Using VASP 6.6.1 with r2SCAN, we calculate the minimum direct gap of 14 films with (11-20) faces that contain carbon one by one until one comes to 1.310 eV, within 0.100 eV. Earlier calculations give the mean nearest-neighbour distance of each candidate:

| candidate | crystal structure | film | mean nearest-neighbour distance (Å) |
|---|---|---|---|
| Si2GeSnC2(11-20) | P3m1 | 3.5 Å | 1.926 |
| NbSi3C4(11-20) | R3m | 6.3 Å | 1.841 |
| Al2CO(11-20) | P-6m2 | 8.6 Å | 1.927 |
| Ge5C(11-20) | P3m1 | 7.5 Å | 2.203 |
| NaCNO(11-20) | R3m | 6.9 Å | 1.481 |
| GeC5(11-20) | P3m1 | 8.3 Å | 1.567 |
| Si4C(11-20) | R3m | 3.5 Å | 2.019 |
| Ba2Li2CS(11-20) | P-6m2 | 6.2 Å | 2.344 |
| TiSi3C4(11-20) | P3m1 | 6.3 Å | 1.830 |
| LiBC(11-20) | P6_3/mmc | 8.2 Å | 1.744 |
| K2PtC2(11-20) | P-3m1 | 5.1 Å | 2.007 |
| Si3Ge2C(11-20) | P3m1 | 3.6 Å | 2.066 |
| Cs2PtC2(11-20) | P-3m1 | 5.8 Å | 2.145 |
| Si3C(11-20) | P3m1 | 8.4 Å | 1.983 |

In earlier results for films with (11-20) faces that contain carbon, the mean nearest-neighbour distance and the minimum direct gap mostly moved in opposite directions, with a larger mean nearest-neighbour distance matching a smaller minimum direct gap. This informs which candidate comes next.

First, K2PtC2(11-20): the result is 1.100 eV.

To raise the value, the next candidate has a smaller mean nearest-neighbour distance. This is Si3C(11-20) at 1.983 Å, giving 0.601 eV.

Against the rule of thumb, Si3C(11-20) took the value further from the target. The mean nearest-neighbour distance alone does not decide the outcome, and we go on. Since the value is below the target, we turn to NbSi3C4(11-20), with a smaller mean nearest-neighbour distance of 1.841 Å. It returns 0.466 eV.

The result for NbSi3C4(11-20) moved away from the target, against the rule of thumb, so the mean nearest-neighbour distance is not all that counts. The search continues. Since the value is below the target, we turn to LiBC(11-20), with a smaller mean nearest-neighbour distance of 1.744 Å. It returns 1.534 eV.

The straight line through the last two results reaches the target at a mean nearest-neighbour distance of about 1.764 Å. Next is TiSi3C4(11-20), whose mean nearest-neighbour distance of 1.830 Å is nearest, and the result is 1.336 eV.

The result is close enough to 1.310 eV, and this crystal completes the search.